This section asks what strain along [010] under uniaxial stress brings the volume per atom of W2MoSeS5 (Cm) to 17.961 Å³. A tolerance of 0.020 Å³ applies, and the calculations use PBE+D3(BJ) in VASP. The accessible settings are limited to -2, -1, 0, +1 and +2 %.

The first setting tried is 0 %. It gives 17.767 Å³. The value so far is too low. It is known that stretching a crystal usually gives it more volume. The next run therefore uses +1 %, which gives 17.868 Å³. A straight line through the last two runs reaches the target at about +1.9 %. The nearest available setting is +2 %, which gives 17.966 Å³. This meets the target of 17.961 Å³ within the tolerance. Three runs were needed in total.